For Ba2TiSnO6 (P4/mmm), we search for the biaxial strain in the (001) plane that brings the volume per atom to 13.518 Å³, allowing a deviation of 0.020 Å³. All runs use SCAN in VASP. Only the following settings are available for runs: 0, +0.8, +1.6 and +2.4 %.

We begin at 0 % and obtain 13.388 Å³. Our current result is too low. We know that stretching a crystal usually gives it more volume, and this tells us to move to +0.8 %. There the value is 13.529 Å³.

With 13.529 Å³ at +0.8 %, the target is met. In total we needed two runs. If we interpolate between the runs, we find that 13.518 Å³ itself would be reached near +0.738 %.